Density of RbKSn2O3 (R-3m) as a function of biaxial strain in the (0001) plane

This section describes a search for the biaxial strain in the (0001) plane that brings the density of RbKSn2O3 (R-3m) to 4.419 g/cm³, within a tolerance of 0.009 g/cm³. All runs used SevenNet-0+D3(BJ) in SevenNet. The setting can take only the values -1, -0.5, 0, +0.5 and +1 %, and no other values were available for the calculations.

We started at -1 %, which gives 4.569 g/cm³. At this point the value is too high. It is known that stretching a crystal usually lowers its density. Following this, we chose -0.5 %, which gives 4.523 g/cm³.

Fitting a straight line to the last two points gives an estimate of about +0.63 %. The next run is at the nearest available setting, +0.5 %, and gives 4.434 g/cm³. The last step went in the right direction but not far enough, so the next run goes further, to +1 %. It gives 4.391 g/cm³. Settings +0.5 % and +1 % are adjacent, and their results enclose the target of 4.419 g/cm³. Neither is close enough, however. The best available choice is +0.5 %, which gives 4.434 g/cm³. Drawing a straight line between the two results, one would expect the target near +0.67 %.